The task: find, among 8 films with (11-20) faces that contain antimony, a crystal whose electron affinity is 3.817 eV, within 0.006 eV. Each candidate gets its own PBE calculation in CP2K. The calculations start from crystal structures that r2SCAN has already relaxed. Previous calculations supply the band gap for all candidates, which the table shows.

| candidate | crystal structure | film | band gap (eV) |
|---|---|---|---|
| AlIn2SbAs2(11-20) | P3m1 | 8.6 Å | 0.989 |
| GaInSb2(11-20) | R3m | 4.5 Å | 1.058 |
| AlGaIn3Sb5(11-20) | R3m | 9.0 Å | 0.789 |
| Al3SbAs2(11-20) | P3m1 | 4.1 Å | 1.857 |
| AlGa2Sb3(11-20) | P3m1 | 4.4 Å | 1.152 |
| Ga4SbAsP2(11-20) | R3m | 10.2 Å | 0.672 |
| AlGa2InSb4(11-20) | R3m | 8.8 Å | 0.760 |
| GaIn2Sb2As(11-20) | P3m1 | 4.4 Å | 1.208 |

Earlier results on films with (11-20) faces that contain antimony point to a trend: where the band gap is larger, the electron affinity is mostly smaller. This trend guides the choice. We start with GaIn2Sb2As(11-20), whose electron affinity comes out at 3.707 eV. Too low. A smaller band gap should help, so we try AlIn2SbAs2(11-20) (0.989 eV) and get 3.859 eV. We fit a straight line to the last two results and read off a band gap of about 1.050 eV. Next is GaInSb2(11-20), whose band gap of 1.058 eV is closest. It gives 3.815 eV. This is the crystal we are looking for, so the search stops here.